We want the density of states near the Fermi level of MnCoNiPd (Pmmm) to come to 1.43 states/eV per atom, give or take 0.01 states/eV per atom, and we look for the biaxial strain in the (100) plane that does this. Each run is an LDA calculation in FLEUR MaX-R8.1. Before these calculations, the structures had been relaxed with PBE, which is not the method used for the values here. Keep in mind that runs are possible only at -3, -2, -1 and 0 %.

At 0 %, the starting point, the result is 1.40 states/eV per atom. The first run used a setting at one end of the range, and its value came out too low. That leaves only settings on one side, so the next run uses −2 %, which gives 1.46 states/eV per atom.

From the last two runs, a straight line suggests −1.0 %. We take the nearest available setting, −1 %, and obtain 1.43 states/eV per atom. This is close enough to 1.43 states/eV per atom, so the search is complete after three runs.